Search over share of Si replaced by Ge for a target effective hole mass of Si5SnC6 (Cm)

The effective hole mass of Si5SnC6 (Cm) should reach 0.400 mₑ within 0.006 mₑ. The share of Si replaced by Ge is varied to find the point. Method: SCAN, program: VASP 6.6.1. Before these calculations, the geometries were relaxed with r2SCAN. Calculations can be done for 0, 20, 60, 80 and 100 % and for no other settings.

The search starts at 80 %, which gives 0.380 mₑ. The value lies below the target. A second run at 20 % should show the direction. It gives 0.474 mₑ. The last two points on a straight line give about 67 % for the target. The run goes to 60 %, the nearest option, and gives 0.412 mₑ. The search ends without a match. Settings 60 % and 80 % bracket the target of 0.400 mₑ. Neither is close enough. 60 % comes closest, with 0.412 mₑ. Interpolating between the two gives about 67 %.

The table below gives every run described above, in order.

| share replaced (%) | hole mass (mₑ) |
|---|---|
| 80 | 0.380 |
| 20 | 0.474 |
| 60 | 0.412 |